## Which of the films with (0001) faces has the wanted work function

The target is a work function of 4.049 eV, within 0.050 eV. There are 13 films with (0001) faces to choose from. Each is calculated in turn with PBEsol in the unnamed plane-wave code. Earlier calculations report the mean nearest-neighbour distance for all candidates. The values are collected in the following table.

| candidate | crystal structure | film | mean nearest-neighbour distance (Å) |
|---|---|---|---|
| EuCd2As2(0001) | P-3m1 | 14.2 Å | 2.7349 |
| Fe2O3(0001) | R-3c | 6.6 Å | 1.8318 |
| Mn3Ni3Sn2(0001) | – | 8 Å, Ni at the surface | 2.5172 |
| Pd2Rh(0001) | CdI2 type | 6.7 Å | 2.6848 |
| PaPt3(0001) | P6_3/mmc | 7.5 Å | 2.8286 |
| PrSc2(0001) | – | 8 Å, Sc at the surface | 3.1141 |
| Ni(0001) | R-3m | 12.0 Å | 2.4327 |
| TiNiO3(0001) | R-3 | 18.1 Å | 1.8878 |
| Hf5In4Sn6(0001) | – | 13 Å, In at the surface | 2.9411 |
| Ti20Al9In6(0001) | – | 11 Å, In at the surface | 2.7205 |
| SnPb3(0001) | – | 11 Å, Pb at the surface | 3.2801 |
| InCu2Sn2(0001) | – | 13 Å, In at the surface | 2.6134 |
| Zr3C2(0001) | R-3c | 10.7 Å | 2.2483 |

Earlier results for films with (0001) faces show a trend. Those with a larger mean nearest-neighbour distance mostly have a smaller work function. We use this to guide the choice.

1. First, Hf5In4Sn6(0001) is calculated. The result is 3.902 eV.
2. Since the value is too low, we move to a smaller mean nearest-neighbour distance. The candidate is EuCd2As2(0001) (2.7349 Å), which gives 3.369 eV.
3. EuCd2As2(0001) does not follow the rule of thumb. Its result lies further from the target, which shows that the mean nearest-neighbour distance is not all that counts. The search continues. Since the value is too low, we move to a smaller mean nearest-neighbour distance. The candidate is Ni(0001) (2.4327 Å), which gives 5.225 eV.
4. By a linear estimate, the target needs a mean nearest-neighbour distance of about 2.6242 Å. Among the remaining crystals, InCu2Sn2(0001) is closest at 2.6134 Å. Its result is 4.023 eV.

This is the crystal we were looking for. No more candidates are needed.